For GaAs (wurtzite), we want a mean nearest-neighbour distance of 2.4286 Å (within 0.0010 Å) and ask which shear strain between [11-20] and [1-100] gives it. Calculations with r2SCAN in VASP were used to find out. Only the settings 0, +2.25, +4.5 and +6.75 % were possible for the runs.

We started at 0 % and got 2.4512 Å. The value from the first run, at the extreme setting, was too high. With only one direction left to go, we moved on to +2.25 %. This run gave 2.4426 Å. A straight line through the last two runs reaches the target at about +5.9 %. The nearest setting we can use is +6.75 %, and it gives 2.4290 Å. That is within the tolerance, so the search stops here.

All of the runs described so far are summarised in the table below, in the order in which they were made.

| strain (%) | mean nearest-neighbour distance (Å) |
|---|---|
| 0 | 2.4512 |
| 2.25 | 2.4426 |
| 6.75 | 2.4290 |